ScAlO3 (I4/mcm): lattice parameter a controlled by pressure

A series of PET-OMAD-S calculations with UPET was used to identify the pressure at which the lattice parameter a of ScAlO3 (I4/mcm) comes to 4.97 Å, within 0.01 Å. Calculations are available only at the following settings: 0, 4, 8 and 16 GPa.

The first run, at 0 GPa, gives 5.11 Å. Because pressure usually shortens the lattice parameters, a value that is too high indicates on which side the target lies. The next run was therefore made at 4 GPa and yielded 5.07 Å.

The straight line through the last two points meets the target at roughly 14.0 GPa. We therefore ran 16 GPa, the nearest available setting, and obtained 4.97 Å. This lies within the tolerance of the target value, and the search therefore stops here.